# Control of the density of Si3SnO8 (C2) by strain along [010] under uniaxial stress

At which strain along [010] under uniaxial stress does the density of Si3SnO8 (C2) reach 2.730 g/cm³, within 0.006 g/cm³? We answer this with SevenNet-0 calculations in SevenNet. Calculations are available only at -1.5, 0, +1.5 and +3 %.

At 0 %, the result is 2.768 g/cm³. The result so far is too high. Given that stretching a crystal usually lowers its density, +3 % is run next and yields 2.681 g/cm³.

The last two results, joined by a straight line, meet the target near +1.3 %. At +1.5 %, the closest available setting, the value is 2.730 g/cm³. This meets the target of 2.730 g/cm³ within tolerance, ending the search after three runs.